This entry looks for the strain along [001] under uniaxial stress at which TiVO4 (Cmmm) has a uniaxial stress of -1.27 GPa, within 0.30 GPa. The runs use PET-OMat-S in UPET 0.3.1. Only -1, -0.5, +0.5 and +1 % can be used as settings.

The search starts at -1 %. The result there is -2.56 GPa. A value that is too low calls for a change of setting. It is known that more stretching needs more tensile stress. This points to +0.5 %. With +0.5 %, the value is 1.33 GPa. A linear estimate from the last two runs puts the target near -0.50 %. The run is made at -0.5 %, the closest available setting. The result is -1.23 GPa. The search ends here, after three runs. The result is within the tolerance.